This search looks for the pressure that brings the band gap of Ca2ZnCl2O2 (I4/mmm) to 2.463 eV, with a tolerance of 0.020 eV, using r2SCAN calculations run in VASP. The calculations are restricted to the following settings: 0, 5, 10 and 15 GPa.

The first run, at 5 GPa, gives 2.415 eV.

That result is too low. To see which direction raises it, a second run is made at 0 GPa, giving 2.476 eV.

Since this matches the target of 2.463 eV within the tolerance, no further runs are needed.

If the runs are interpolated, 2.463 eV itself corresponds to roughly 1.07 GPa.